The task is to find a crystal with a band gap of 2.01 eV, within 0.09 eV. There are 9 crystals of space group I4/m that contain oxygen to choose from. We calculate them one by one with PBE in CP2K 2026.2. We already have the volume per atom for all candidates from earlier calculations. They are listed below.

\begin{tabular}{lr}
\hline
candidate & volume per atom (Å³) \\
\hline
Sr2HfRuO6 & 13.19 \\
Ca2HfPbO6 & 13.90 \\
HfTiPb2O6 & 13.35 \\
ZrSnPb2O6 & 14.44 \\
Sr2TiNbO6 & 12.92 \\
Ca2SnPbO6 & 14.07 \\
Sr2NbRuO6 & 12.98 \\
Sr4ZrHfSn2O12 & 14.09 \\
Sr2NbBiO6 & 15.38 \\
\hline
\end{tabular}

Earlier results for crystals of space group I4/m that contain oxygen show a pattern. Those with a larger volume per atom mostly have a larger band gap. We use this to choose the next candidate.

Our first choice is Sr2HfRuO6. The calculated band gap is 0.00 eV.

Too low. We need a larger volume per atom, so we take ZrSnPb2O6 (14.44 Å³). It gives 2.20 eV.

The straight line through the last two results reaches the target at a volume per atom of about 14.33 Å³, and Sr4ZrHfSn2O12 (14.09 Å³) is closest among those left. It gives 2.85 eV.

This goes against our guide. The result for Sr4ZrHfSn2O12 is further from the target. Clearly the volume per atom does not decide everything. The search goes on. Since the value was too high, the next candidate had a smaller volume per atom. This was Ca2HfPbO6, with a volume per atom of 13.90 Å³, and it gave 2.07 eV.

This crystal meets the target of 2.01 eV. The search ends after four runs.